Search among crystals that contain chromium for a target maximum atomic spin moment

We require a crystal, from 12 crystals that contain chromium, whose maximum atomic spin moment is 1.972 μB (tolerance 0.100 μB). Each candidate is calculated in turn with VASP at the PBEsol level. Previous calculations provide the volume per atom for each candidate, as follows.

```
candidate          volume per atom (Å³)
ZrHf2Cr2N5 (R3m)                 10.306
Cr3PtN (Pm-3m)                   10.918
Nb2Cr2C3 (I4/mmm)                10.753
Li8CrO6 (R-3)                     7.965
CrFe4 (C2/m)                     10.888
CrWMoN3 (R32)                     9.410
V2CrInO8 (C2/m)                  12.447
Cr2TeSe (Amm2)                   19.311
LiCrSeS (Cm)                     16.187
TiCr2MoN4 (Pmm2)                  8.723
VCrF6 (R-3)                      11.897
HfCr3N4 (Pm-3m)                   9.536
```

For crystals that contain chromium, previous results indicate that the maximum atomic spin moment is mostly larger where the volume per atom is larger. The choice of the next candidate follows this trend.

The first calculation, for HfCr3N4, yields 2.557 μB. Being too high, this points towards a smaller volume per atom. The candidate Li8CrO6, with a volume per atom of 7.965 Å³, gives 1.946 μB. This is the crystal sought, and the search ends after two runs.